Screening films with (001) faces to match a target ionisation energy

In this example we had 12 films with (001) faces and wanted to find one with an ionisation energy of 5.936 eV, within 0.100 eV. We calculated the ionisation energy with LDA in SIESTA, one candidate at a time. Earlier calculations had given us the band gap for each candidate. The table below lists them.

```
candidate        crystal structure                     film  band gap (eV)
NbInO4(001)                   P2/c                   10.3 Å            2.5
Sn(001)                    diamond          8.2 Å, H-capped            0.9
Na3Ag2Cl5(001)                   –  14 Å, Ag at the surface            1.8
Na2AgCl3(001)                    –   8 Å, Na at the surface            2.2
ZrTiO4(001)                 I4_1/a                    5.2 Å            3.2
Li3Ag2F5(001)                    –  10 Å, Ag at the surface            0.2
Hf3Ta2O10(001)                   –   8 Å, Ta at the surface            0.3
Sr2Ca3Cl10(001)                  –  10 Å, Sr at the surface            5.0
MgZnO2(001)                      –  12 Å, Zn at the surface            1.3
Na3Li2Cl5(001)                   –  14 Å, Li at the surface            5.0
ZnF2(001)                   rutile                    6.3 Å            4.2
SrWO4(001)                  I4_1/a                    8.9 Å            4.2
```

Among films with (001) faces, a larger band gap had mostly gone together with a higher ionisation energy in earlier results. This pattern helped us decide which candidate to try.

As the first candidate we took ZrTiO4(001). The result was 7.479 eV. The last value was too high, so we looked for a smaller band gap. With 1.3 eV, MgZnO2(001) fit, and it gave 5.734 eV. Using a linear estimate from the last two results, we expected the target at a band gap of about 1.5 eV. Among the remaining candidates, Na3Ag2Cl5(001) was nearest, at 1.8 eV. It gave 5.989 eV. That was close enough, and we had found the crystal we were after.